This search runs through 11 crystals of space group Ima2 that contain silicon, one MACE-MPA-0 calculation in MACE 0.3.16 at a time, until a density of 14.3 g/cm³, within 0.4 g/cm³, turns up.

The search can draw on the mean atomic mass, known for all candidates and listed below.

| candidate | mean atomic mass (u) |
|---|---|
| SnSiO4 | 35.1 |
| TiTaSi | 85.6 |
| SiO2 | 20.0 |
| TiSiO4 | 23.3 |
| Cs2SiAsP | 80.0 |
| TaNbSi | 100.6 |
| HfTaSi | 129.2 |
| SiGeO4 | 27.5 |
| TaWSi | 131.0 |
| ZrTaSi | 100.1 |
| ZrSiO4 | 30.6 |

In earlier results for crystals of space group Ima2 that contain silicon, candidates whose mean atomic mass is higher mostly have a density that is higher. This guides which one the search tries.

The first candidate is SiO2, and its density comes out at 1.8 g/cm³.

Since the value lies below the target, we choose TaWSi for its higher mean atomic mass, 131.0 u. Its result is 14.5 g/cm³.

This crystal fits the target, and the search finishes after two runs.